The question is which of 15 crystals that contain aluminium reaches a shear modulus of 84.8 GPa, within 3.0 GPa. Each candidate is calculated in turn, with PET-OMAD-S in UPET.

The candidates and their formation energy, as known from earlier calculations, are as follows.

\begin{tabular}{lrr}
\hline
candidate & structure & formation energy (eV/atom) \\
\hline
InAlSb2 & R3m & -0.0835 \\
Al2GaIn3N6 & P31m & -0.5124 \\
Al2Cu5Ag & R-3m & -0.1300 \\
V2AlRe & Heusler & -0.1898 \\
InAlSb2 & P3m1 & -0.0795 \\
YAl2 & cubic Laves & -0.5474 \\
LaSc6AlN8 & C2/m & -1.7159 \\
Al2InN3 & I-4m2 & -0.9402 \\
Al2Ga2P3N & Pm & -0.4105 \\
AlGa7Sb8 & P3m1 & -0.1199 \\
Zn3Al2Ge3N8 & Cmm2 & -0.4446 \\
Ta3Al2Si2C3 & R3m & -0.3472 \\
YScAlN3 & Cm & -1.6239 \\
Ti2AlW & P4\_2/mmc & -0.1706 \\
Al3Ga2Sb4As & R3m & -0.1616 \\
\hline
\end{tabular}

Among crystals that contain aluminium, a higher formation energy mostly goes with a lower shear modulus, according to earlier results. We use this to choose the next candidate.

Start with Ti2AlW. The run gives 62.8 GPa. Too low. So the next candidate has a lower formation energy. This is YAl2, at -0.5474 eV/atom. Result: 55.9 GPa. The result for YAl2 moved away from the target. This goes against the rule of thumb. So the formation energy is not all that counts. The search goes on. Being too low, the last result points to a lower formation energy. Al2InN3, with -0.9402 eV/atom, is calculated next and gives 83.2 GPa. This crystal meets the target. The search is complete.